Question: at which share of Ga replaced by Al does the lattice parameter b of Ga8As7P (Cm) reach 4.0728 Å, within 0.0050 Å? Calculations with GFN1-xTB in tblite are used to answer it. Runs are available only at 0, 25, 62.5 and 75 %.

A first calculation at 62.5 % returns 3.9902 Å. The result falls short of the target, and a single run cannot tell which way to move. At 0 %, the second run gives 4.0710 Å. The result meets the target (4.0728 Å) within tolerance. Search complete.